The aim is to find the strain along [0001] under uniaxial stress that brings the band gap of Y2Te2O (P-6m2) to 1.34 eV, within 0.01 eV. Each run is an HSE06 calculation in VASP 6.6.1. All geometries had been relaxed with r2SCAN prior to the calculations reported here. For reference, the available settings are -2, -1, 0, +1 and +2 %, and no others.

The search starts at +2 %, with a result of 1.10 eV.

Since the first run already used the outermost setting and fell short, only one side of the range is left to try. With 0 %, the value comes out at 1.21 eV.

A linear estimate based on the two most recent runs points to about −2.4 %. Running at the nearest setting, −2 %, gives 1.33 eV.

With this, the target of 1.34 eV is reached within the tolerance, and no further runs are needed.